At which biaxial strain in the (001) plane does the band gap of AlGaCu2S4 (I-4) reach 3.213 eV, within 0.006 eV? Calculations with PBE0 in the unnamed plane-wave code answer this. Geometries come from an earlier relaxation with PBE. At settings other than -3, -2, -1 and 0 %, no runs can be done.

First run: 0 %, giving 3.095 eV. With the first run at a limit of the range and its value too low, the remaining choices all lie on one side. The run at −1 % yields 3.143 eV. Drawing a straight line through the last two points puts the target near −2.5 %, so −2 % comes next and gives 3.194 eV. Moving further in the same direction, a run at −3 % yields 3.211 eV. This falls within the tolerance, so the search for 3.213 eV ends with four runs.